The question in this part is which of 10 crystals of space group P-43m has an effective hole mass of 0.34 mₑ, within 0.03 mₑ, where the effective hole mass is calculated for one candidate at a time with PBEsol in Quantum ESPRESSO. For each of the candidates, the band gap had already been calculated previously, and the values are listed below.

| candidate | band gap (eV) |
|---|---|
| Be4TeSe3 | 1.86 |
| Y3ScPt4Sb4 | 0.51 |
| MgBe3Te4 | 1.93 |
| Ga3AlN4 | 2.29 |
| Mg3CdS4 | 2.60 |
| Al4Sb3As | 0.75 |
| TaNbTl6Se8 | 1.89 |
| ScB3N4 | 2.82 |
| Hf3TiNi4Si4 | 0.72 |
| Na3CaYTe4 | 2.16 |

For crystals of space group P-43m, earlier results indicate that a larger band gap usually goes together with a larger effective hole mass. This helped in deciding which candidate to try.

I started with Ga3AlN4, and its effective hole mass comes out as 0.47 mₑ. Because the last result is too high, MgBe3Te4 was taken next, as its band gap of 1.93 eV is smaller, and the calculation gives 0.33 mₑ. Since this result lies within the tolerance, this crystal is the one being looked for, and the search was complete after two runs.